Volume per atom of Zr6CN5 (C2/m) as a function of biaxial strain in the (010) plane

The aim is to find the biaxial strain in the (010) plane at which Zr6CN5 (C2/m) has a volume per atom of 12.624 Å³, within 0.020 Å³. Method: PET-MAD-S 1.6 in UPET. The search is limited to 0, +0.5, +1 and +1.5 %, as runs at other settings are not possible.

The search starts at 0 %, with a result of 12.310 Å³. So far the result is too low. Because stretching a crystal usually gives it more volume, the search moves to +1 %, which gives 12.522 Å³. A straight line through the two latest runs points to about +1.48 %. The run at +1.5 %, closest to it, gives 12.624 Å³. This is within the tolerance of the target, so the search ends.